## Finding the biaxial strain in the (0001) plane that gives C (P6_3/mmc) a chosen maximum zone-centre phonon frequency without LO shift

The aim is to find the biaxial strain in the (0001) plane that brings the maximum zone-centre phonon frequency without LO shift of C (P6_3/mmc) to 1616 cm⁻¹, to within 6 cm⁻¹. Each run is a calculation with r2SCAN+rVV10 in VASP 6.6.1. Calculations are available only at -1, -0.5, 0, +0.5 and +1 %.

The first run, at 0 %, gives 1602 cm⁻¹.

Too low so far. A second run at -1 % is needed to see which way to go, and it gives 1661 cm⁻¹.

Since the target falls between the values at -1 % and 0 %, a run is made at -0.5 %, which lies in between. It gives 1631 cm⁻¹.

No available setting meets the target of 1616 cm⁻¹. Its value lies between the results for the neighbouring settings -0.5 % and 0 %, but both miss the tolerance. The nearest is 0 %, at 1602 cm⁻¹, and a linear interpolation places the target at about -0.24 %.